### Tuning the band gap of HfMoO5 (I4mm) by pressure

The question is at which pressure the band gap of HfMoO5 (I4mm) equals 0.822 eV, to within 0.006 eV. It is answered by PBEsol calculations carried out in SIESTA. Runs are available only at the following settings: 0, 2.5, 5 and 7.5 GPa.

The initial calculation at 2.5 GPa yields 0.853 eV. This is above the target. One run does not show in which direction to move, so a second run is made at 5 GPa. It gives 0.888 eV.

A straight line through the last two runs reaches the target at about 0.3 GPa. The nearest available setting is 0 GPa, which gives 0.822 eV. This meets the target within the tolerance, which concludes the search.